### Which of the crystals of the NiAs type has the wanted Fermi velocity?

Here the question is which of 14 crystals of the NiAs type has a Fermi velocity of 11.40 ×10⁵ m/s, within 0.30 ×10⁵ m/s. To answer it, I calculate the Fermi velocity with WC in Elk, one crystal at a time. All structures come from an earlier relaxation with PBEsol. The following list shows the mean atomic mass of all candidates, which is available before the search begins.

```
candidate  mean atomic mass (u)
NbN                       53.46
AlCu                      45.26
CrTe                      89.80
CoB                       34.87
MnTe                      91.27
GaPb                     138.46
GeSn                      95.67
AlP                       28.98
AuSn                     157.84
MoN                       54.98
CuSn                      91.13
MnS                       43.50
WP                       107.41
AlAg                      67.43
```

Earlier results for crystals of the NiAs type show that those with a higher mean atomic mass mostly have a higher Fermi velocity. I use this to guide my choice.

I begin the search with MnTe and obtain a Fermi velocity of 2.98 ×10⁵ m/s. Since the value is too low, I choose a crystal with a higher mean atomic mass, namely AuSn at 157.84 u. Its result is 11.50 ×10⁵ m/s. This candidate is the one I wanted, found after two runs.